Which of these 11 crystals that contain chlorine has a density of 5.19 g/cm³, within 0.20 g/cm³? We calculate the density for one candidate at a time, using optB88-vdW in CP2K 2026.2. Here is the mean atomic mass of each candidate, which is already known:

```
candidate          structure  mean atomic mass (u)
Cs2PdBr3Cl              Amm2                    92
Bi4BrCl3O4              Amm2                    91
BiSCl                   Pnma                    92
TaSbCl8                 Cmmm                    59
Cs2NaLaCl6             Fm-3m                    64
Cs2NaInCl6             Fm-3m                    62
LuBi2ClO4             P4/mmm                    87
ZnCdAsCl                P3m1                    72
Cs3BrCl2               P-3m1                    92
Cs2AlAgCl6             Fm-3m                    61
CsPbCl3     cubic perovskite                    89
```

Earlier results for crystals that contain chlorine show that those with a higher mean atomic mass mostly have a higher density. We use this to guide our choice.

Our first candidate, Cs2AlAgCl6, gives 3.78 g/cm³. The value is below the target. We move to a higher mean atomic mass and pick ZnCdAsCl, with 72 u, which gives 4.39 g/cm³. Following a straight line through the two latest results, we want a mean atomic mass near 86 u. LuBi2ClO4, with 87 u, is the closest one left. It gives 8.42 g/cm³. This search ends without finding the crystal we wanted. According to the results so far and the rule we used to choose candidates, its mean atomic mass should lie between 72 u and 87 u. None of the untried candidates has a mean atomic mass in that range. Over all three runs, the closest result was the one for ZnCdAsCl, at 4.39 g/cm³.